This entry documents a search among 9 films that contain gallium for an ionisation energy of 7.381 eV (tolerance 0.040 eV), evaluating candidates individually with vdW-DF2 in SIESTA 5.4.2. The geometries used here were obtained from an earlier relaxation with PBEsol. The table below lists, for each candidate, the band gap obtained in earlier calculations.

| candidate | crystal structure | film | band gap (eV) |
|---|---|---|---|
| AlGaInN3(11-20) | P3m1 | 9.8 Å | 1.066 |
| GaInN2(010) | Cm | 5.0 Å | 0.557 |
| GaAgSe2(110) | I-42d | 6.3 Å | 1.527 |
| Ga2O3(100) | C2/m | 17.9 Å | 2.155 |
| Al2Ga2InP5(11-20) | R3m | 3.9 Å | 2.083 |
| GaN(10-10) | wurtzite | 5.5 Å | 1.882 |
| GaInP2(110) | I-42d | 4.0 Å | 1.841 |
| GaInSbAs(11-20) | R3m | 4.3 Å | 1.169 |
| InGaZnO4(11-20) | R3m | 6.6 Å | 1.650 |

Earlier results for films that contain gallium show that those with a larger band gap mostly have a higher ionisation energy. This guides the choice of the next candidate.

InGaZnO4(11-20) is taken first. Its ionisation energy comes out as 6.627 eV.

Since the result is below target, Ga2O3(100) is chosen for its larger band gap of 2.155 eV. It gives 7.401 eV.

The result is close enough to 7.381 eV, so this is the crystal that was looked for. The search took two runs.